### Tuning the band gap of SiGeO4 (P6_3) by pressure

Aim: find the pressure at which SiGeO4 (P6_3) has a band gap of 4.306 eV (tolerance 0.020 eV). Method: PBEsol, run in SIESTA 5.4.2. We are restricted to 0, 3, 6, 9 and 12 GPa. Any other setting cannot be run.

Starting at 0 GPa gives 4.206 eV.

A value below the target at the end of the range leaves only one direction open. The run with 6 GPa comes next and gives 4.396 eV.

A straight line through the last two runs reaches the target at about 3.2 GPa. Nearest available setting is 3 GPa, which gives 4.314 eV.

Inside the tolerance, so search finished. Total: three runs.